Finding a crystal with the wanted longitudinal speed of sound among crystals that contain lanthanum

This page follows a search among 15 crystals that contain lanthanum for a longitudinal speed of sound of 6.16 km/s, within 0.10 km/s. Each candidate gets its own SevenNet-l3i5 calculation in SevenNet.

For each candidate we already know the mean atomic mass, as listed below.

| candidate | mean atomic mass (u) |
|---|---|
| LaZnPt4 (Cmmm) | 164.10 |
| La3InO (Pm-3m) | 109.51 |
| LaTaSi2O8 (I-4m2) | 42.00 |
| CsLaBi2O7 (P4/mmm) | 72.89 |
| La3AlO6 (R32) | 53.97 |
| LaTa2CuO7 (I-4m2) | 61.49 |
| La2MgSiO6 (P4/mmm) | 42.62 |
| LaAlPbO4 (I4mm) | 62.44 |
| LaYNb2O8 (C2) | 45.13 |
| KLaZr2O6 (Pmm2) | 45.64 |
| La9Pd4Pt2 (P1) | 137.74 |
| RbLaSn2O6 (P4/mmm) | 55.78 |
| NaLaRu2O6 (P4/mmm) | 46.00 |
| La2HS2F (P-6m2) | 60.32 |
| La3TiAl2O9 (P4/mmm) | 44.17 |

The choice of candidates follows earlier results for crystals that contain lanthanum, in which those with a higher mean atomic mass mostly show a lower longitudinal speed of sound.

First comes LaAlPbO4, with a result of 5.09 km/s.

The result is too low. Next comes La2MgSiO6, whose mean atomic mass is lower at 42.62 u, and it yields 7.06 km/s.

Fitting a straight line to the last two results gives about 51.67 u for the mean atomic mass. The closest candidate left is La3AlO6 (53.97 u), which yields 5.43 km/s.

A straight line through the last two results puts the target at a mean atomic mass of about 48.89 u. Of the crystals left, NaLaRu2O6 comes nearest, with 46.00 u. It gives 6.11 km/s.

That makes this crystal the one we want, and we stop here.